### Finding the thickness of a film with (11-20) faces that gives WMoC2 (P-6m2) the wanted work function

The goal is a work function of 4.550 eV for WMoC2 (P-6m2), within 0.004 eV. We vary the thickness of a film with (11-20) faces and calculate each setting with PBEsol in GPAW 26.7.0. Only 4.3, 5.8, 7.2 and 8.7 Å are available as settings for the runs.

At 5.8 Å, the first calculation yields 4.526 eV. The value is too low. With only one run we cannot tell the direction, so a second run at 7.2 Å follows and gives 4.528 eV. We keep going the same way and try 8.7 Å, which gives 4.553 eV. This meets the target of 4.550 eV within the tolerance, which ends the search after three runs.